# Finding a match for a given band gap in crystals that contain indium

This memo tracks a search over 11 crystals that contain indium. Target band gap: 1.39 eV, within 0.07 eV. Runs use optB88-vdW in CP2K, one crystal at a time. All geometries come from a prior relaxation with LDA.

Candidates and their known mean atomic mass:

```
candidate    structure  mean atomic mass (u)
In2Pd8Se        P4/mmm                 105.5
GaIn2P3           P3m1                  65.4
GaIn2As3          P3m1                  87.4
Sc3AlIn2N6        C2/m                  39.6
InGaZnO4           R3m                  44.8
Al2In2As3P          Pm                  67.4
ScInN2            C2/m                  46.9
Al2In2SbAs3         Pm                  78.8
Al2In2As3N          Pm                  65.3
GaIn2Sb3          P3m1                 110.8
Sc3Al2InN6        C2/m                  32.3
```

Earlier results on crystals that contain indium are used here. In that group, the band gap is mostly smaller where the mean atomic mass is higher.

1. Run 1 is Al2In2SbAs3. The band gap comes out at 0.51 eV.
2. Too low. Next is a crystal with a lower mean atomic mass: InGaZnO4, at 44.8 u. It gives 1.36 eV.

This crystal fits the target 1.39 eV. The search ends here, after two runs.